**NiCu (P4/mmm): adjusting the strain along [100] under uniaxial stress to obtain a set volume per atom**

I wanted to know at which strain along [100] under uniaxial stress the volume per atom of NiCu (P4/mmm) would come to 10.861 Å³, within 0.007 Å³. This was worked out with PET-MAD-S 1.6 calculations in UPET. For this question, the available settings were 0, +1, +2 and +3 %, and each run used one of these values.

At 0 %, the first calculation gave 10.841 Å³. At this point the value was too low. From physics, stretching a crystal usually gives it more volume. Following this, +1 % was run next and gave 10.878 Å³. No setting met the tolerance. Neighbouring settings 0 % and +1 % gave results on either side of 10.861 Å³, yet both were too far from it. Of the two, +1 % came closest with 10.878 Å³. Interpolating linearly between them gave an estimate of about +0.5 %.